At which biaxial strain in the (001) plane does the volume per atom of TiAl (P4/mmm) reach 16.28 Å³, within 0.04 Å³? I answer this with revPBE calculations in SIESTA 5.4.2. Runs are available at -1.5, 0, +1.5 and +3 % and at no other settings.

My first run is at +3 %. It gives 16.98 Å³. My current result is too high, and stretching a crystal usually gives it more volume. I therefore chose 0 % and obtained 16.52 Å³. Fitting a straight line to the last two runs, I expect the target near -1.6 %. The run at -1.5 %, the nearest option, gives 16.26 Å³. It matches the target of 16.28 Å³ within the tolerance. Search complete.

All runs from this brief appear below in the order in which they were made.

| strain (%) | volume per atom (Å³) |
|---|---|
| 3 | 16.98 |
| 0 | 16.52 |
| -1.5 | 16.26 |